Finding the biaxial strain in the (0001) plane that gives SiC (P6_3mc) a chosen mean nearest-neighbour distance

Below, the biaxial strain in the (0001) plane is varied for SiC (P6_3mc) until its mean nearest-neighbour distance lies within 0.001 Å of 1.886 Å. The calculations were done in GPAW with LDA. Keep in mind that runs exist for -1.5, -0.75, 0, +0.75 and +1.5 % only.

We start at 0 %, which gives 1.875 Å. Given that the value is too low and that stretching a crystal usually moves its atoms apart, the appropriate next setting is +0.75 %. It yields 1.884 Å.

That moved in the right direction but fell short, so we go on to +1.5 % and get 1.886 Å. That is close enough to the target of 1.886 Å, and the search ends after three runs.